Here the share of N replaced by C serves as the setting to be tuned. The goal is a mean nearest-neighbour distance of 2.108 Å for TiN (rock salt), within 0.002 Å, as calculated with GFN1-xTB in tblite 0.8.0. The search is restricted to 0, 25, 50, 75 and 100 %, since runs are possible at these settings alone.

The first run, at 75 %, gives 2.130 Å. The value exceeds the target. A second setting, 100 %, is tried to see how the result responds. It gives 2.140 Å.

A straight line through the last two runs reaches the target at about 20 %. The nearest available setting is 25 %, which gives 2.107 Å. With this result, the target of 2.108 Å is met within the tolerance. The search is complete.